**The Debye temperature of crystals that contain calcium and the search for a prescribed value**

It is asked which of 12 crystals that contain calcium has a Debye temperature of 792.2 K, within 20.0 K. The Debye temperature is calculated with PBEsol in Quantum ESPRESSO for one candidate at a time. The following table gives the mean atomic mass of the candidates, which is available before any calculation is made.

```
candidate,structure,mean atomic mass (u)
Ca2MgSO6,Fm-3m,23.25
CaTa2O6,P-31m,55.33
Ca3Te2Se,P-6m2,75.73
Ca2BrN,R-3m,43.52
SrCaOsH6,F-43m,36.00
Ca3GeN,Pm-3m,41.37
CaAl2C2,P-3m1,23.61
Ca2PBr,R-3m,47.76
SrCa2N2,P-3m1,39.16
CaMg2AsP,P3m1,38.92
SrCa2P2,P-3m1,45.94
Ca2AgSb,Heusler,77.45
```

The choice is guided by a trend seen in earlier results for crystals that contain calcium: among them, a higher mean atomic mass mostly goes with a lower Debye temperature. The first candidate is SrCa2P2, for which a Debye temperature of 322.2 K is obtained. This result is too low, so a crystal with a lower mean atomic mass is taken next: Ca2MgSO6, with a mean atomic mass of 23.25 u. It gives 782.2 K. With this, the crystal that was sought has been found.